Here 9 crystals that contain caesium are screened for a band gap of 1.09 eV, with a tolerance of 0.20 eV, by calculating one candidate after the other with rev-vdW-DF2 in CP2K 2026.2. Earlier calculations already give the formation energy for every candidate, as listed here:

```json
[
  {"candidate": "Cs3RbI4 (Im-3m)", "formation energy (eV/atom)": -1.86},
  {"candidate": "CsNaPdI2Br4 (I-4m2)", "formation energy (eV/atom)": -1.13},
  {"candidate": "Cs2Ca2BrCl5 (Cmmm)", "formation energy (eV/atom)": -2.48},
  {"candidate": "Cs3RbCl4 (Im-3m)", "formation energy (eV/atom)": -2.17},
  {"candidate": "CsRbNaScF6 (P4/nmm)", "formation energy (eV/atom)": -3.43},
  {"candidate": "CsRbTlBiCl6 (F-43m)", "formation energy (eV/atom)": -1.56},
  {"candidate": "Cs2Sn2Br5Cl (Pmc2_1)", "formation energy (eV/atom)": -1.57},
  {"candidate": "CsRbNaScF6 (P4_2/mmc)", "formation energy (eV/atom)": -3.43},
  {"candidate": "Cs4Sn4Br5Cl7 (Pm)", "formation energy (eV/atom)": -1.61}
]
```

For crystals that contain caesium, earlier results show that the band gap is mostly smaller where the formation energy is higher, so the search follows that trend. Cs3RbCl4 was calculated first and gives a band gap of 4.87 eV. As the result lies above the target, the search continues with CsNaPdI2Br4, where the formation energy is higher at -1.13 eV/atom, and obtains 0.00 eV. A linear estimate from the last two results points to a formation energy of roughly -1.36 eV/atom. The nearest remaining crystal is CsRbTlBiCl6 (-1.56 eV/atom), and its result is 1.87 eV. Going by the results so far and the rule that guided the search, the crystal we want should have a formation energy somewhere between -1.56 eV/atom and -1.13 eV/atom, but none of the candidates still untried falls in that range. The closest result came from CsRbTlBiCl6, at 1.87 eV, so this is where the search ends after three runs.